The effective electron mass of crystals of 5 elements: a screening for a specified value

The question is which of 13 crystals of 5 elements has an effective electron mass of 3.603 mₑ, within 0.020 mₑ. The effective electron mass is calculated for one candidate at a time with PBE in CP2K 2026.2. The underlying structures are those obtained from an earlier relaxation with r2SCAN. The following table gives, for each candidate, the band gap taken from earlier calculations.

| candidate | structure | band gap (eV) |
|---|---|---|
| Ba2SrSi6N2O12 | P3 | 4.749 |
| BaSr2Sn4PbO12 | I4/mmm | 1.156 |
| Y2ScAl8InN12 | Cm | 2.826 |
| SrMgZrSnO6 | I-4 | 3.293 |
| ZrSiGeSnO8 | Pmmm | 1.140 |
| ZrSi2Ge4SnO16 | Cm | 2.011 |
| HfSiGe2Sn4O16 | Fmmm | 1.281 |
| BaSrHfSnO6 | Pmmm | 3.380 |
| BaSrTiPbO6 | Pmm2 | 1.304 |
| LuYTaNbO8 | P2 | 3.541 |
| Ba2SrSn4PbO12 | I4/mmm | 0.875 |
| K3TaNb2B2O12 | Amm2 | 2.210 |
| K3Ta2NbB2O12 | Amm2 | 2.414 |

For crystals of 5 elements, the effective electron mass is mostly larger where the band gap is larger, according to earlier results. This relation informs the selection.

Beginning with HfSiGe2Sn4O16, the calculation yields an effective electron mass of 0.231 mₑ. The result lies below the target. Moving to a larger band gap, the next candidate is LuYTaNbO8 (3.541 eV), which gives 3.617 mₑ. This lies within the tolerance, and the crystal is accordingly the one being looked for.